## Finding the pressure that gives Sr3SiSe (P3m1) its target minimum direct gap

At which pressure does the minimum direct gap of Sr3SiSe (P3m1) hit 1.29 eV, within 0.01 eV? We find out by running r2SCANh calculations in the unnamed plane-wave code. We did not relax the structures in this step. That had already been done with PBE. We can run the calculations at 0, 1, 2 and 4 GPa and at no other settings.

Starting point: 0 GPa, which gives 1.34 eV.

Too high at the very first setting, which was already at the edge of the range. So the search can only continue on one side, and 1 GPa is the next stop. It returns 1.29 eV.

The search ends here, since this is within the tolerance. Total: two runs.